Which of 12 crystals that contain platinum has an elastic constant C12 of 215.7 GPa, to within 6.0 GPa? The elastic constant C12 is calculated with PBEsol in VASP 6.6.1, one candidate at a time. The table below gives the formation energy of each candidate, taken from earlier calculations.

| candidate | formation energy (eV/atom) |
|---|---|
| Ga2Pt (antifluorite) | −0.5804 |
| BeNiPt2 (P4/mmm) | −0.3575 |
| TiPtRuSi2 (I-4m2) | −0.6702 |
| NiPtGe (P4/nmm) | −0.4202 |
| Al2CuPt (P4/mmm) | −0.6169 |
| Cu2Pt3 (P-3m1) | 0.1699 |
| ZnPt3 (Cu3Au type) | −0.3184 |
| FePdPt2 (P4/mmm) | −0.1514 |
| Ti3Pt (Pm-3n) | −0.6785 |
| NbPtMo2 (P4/mmm) | −0.1706 |
| NiPt (P4/mmm) | −0.0903 |
| Pt2Te2SeS (P3m1) | −0.3872 |

Earlier results for crystals that contain platinum show that those with a higher formation energy mostly have a higher elastic constant C12. We use this to guide the choice.

We begin with NbPtMo2, and its elastic constant C12 is found to be 261.1 GPa. The result is above the target. The next candidate should have a lower formation energy, and Pt2Te2SeS, at −0.3872 eV/atom, gives 63.5 GPa. Too low, so a higher formation energy is wanted. We take ZnPt3 (−0.3184 eV/atom), which yields 212.8 GPa. That matches the target of 215.7 GPa, so this crystal is the one sought.